The Fermi velocity of Ti2CN (P4/mmm) is to be brought to 6.08 ×10⁵ m/s, within 0.01 ×10⁵ m/s, by a suitable choice of biaxial strain in the (001) plane. The calculations use PBEsol in VASP 6.6.1. The choice is limited to 0, +1, +2 and +3 %, since these are the only settings at which runs can be made.

A first run is made at +3 %. It gives 5.79 ×10⁵ m/s.

A result below the target from the first run, made at an extreme setting, leaves only one side of the range to explore. The search therefore moves to +2 %, where the value is 5.87 ×10⁵ m/s.

Following a straight line through the last two runs, the target lies near -0.6 %. The next run uses 0 %, the nearest setting, and gives 6.08 ×10⁵ m/s.

Since this falls within the tolerance, the search is complete after three runs.